# Search over biaxial strain in the (001) plane for a prescribed density of SrHfO3 (Imma)

Calculations with PBE in GPAW 26.7.0 are carried out at several settings of biaxial strain in the (001) plane in order to determine where the density of SrHfO3 (Imma) reaches 7.1 g/cm³, within 0.1 g/cm³. Runs can be carried out at -3, -1.5, 0, +1.5 and +3 % only.

At 0 %, the starting point, the calculation returns 7.4 g/cm³. The present value is too high. As stretching a crystal usually lowers its density, the appropriate next setting is +1.5 %. The calculation at this setting gives 7.3 g/cm³. The straight line through the two latest results crosses the target at about +4.5 %. Accordingly, the next run is made at +3 %, the closest available setting. It gives 7.1 g/cm³. As this lies within the tolerance, the search terminates here.